At which biaxial strain in the (0001) plane does the strain normal to the plane of ZnSe (wurtzite) reach −0.70 %, within 0.20 %? Runs with PBE in GPAW answer this. Only the settings -3, -1.5, +1.5 and +3 % are available for calculation, and no values in between can be run.

At −1.5 %, the first calculation gives 0.87 %. It is known that a crystal that is stretched in a plane usually gets thinner across it. Because the current value is too high, the next run used +3 % and obtained −1.64 %. The last two runs, joined by a straight line, point to about +1.3 %. At +1.5 %, the nearest available setting, the result is −0.84 %. This is within the tolerance. The search is complete after three runs.